Which crystal has a minimum direct gap of 1.846 eV, within 0.070 eV? There are 12 crystals of space group Pmm2 to choose from. We calculate the minimum direct gap for one at a time, with GLLB-SC in GPAW. Structure relaxation was done earlier, with rev-vdW-DF2.

The mean atomic mass is known in advance for each crystal. Here are the values.

\begin{tabular}{lr}
\hline
candidate & mean atomic mass (u) \\
\hline
WMo3S8 & 60.7 \\
Pb4Se3S & 137.2 \\
Ga2B2AsN3 & 34.8 \\
Al3B5N8 & 15.4 \\
W3MoSe8 & 106.6 \\
W3MoS8 & 75.3 \\
WMo3Se8 & 92.0 \\
GaB3PN3 & 21.9 \\
W3MoSe4S4 & 91.0 \\
WMo3Te8 & 124.4 \\
Pb4TeSe2S & 143.3 \\
W3MoTe8 & 139.0 \\
\hline
\end{tabular}

Earlier results for crystals of space group Pmm2 show that those with a higher mean atomic mass mostly have a smaller minimum direct gap. We use this to choose the next candidate. We start with Pb4TeSe2S. The result is 0.610 eV. This is too low. So we pick a crystal with a lower mean atomic mass: W3MoSe8, with 106.6 u. It gives 1.555 eV. By a linear estimate, the target needs a mean atomic mass of about 95.3 u. The nearest crystal left is WMo3Se8, with 92.0 u. Its value is 1.561 eV. Too low. We move to a lower mean atomic mass and choose W3MoS8 (75.3 u). This gives 1.877 eV. This crystal meets the target of 1.846 eV. We stop after four runs.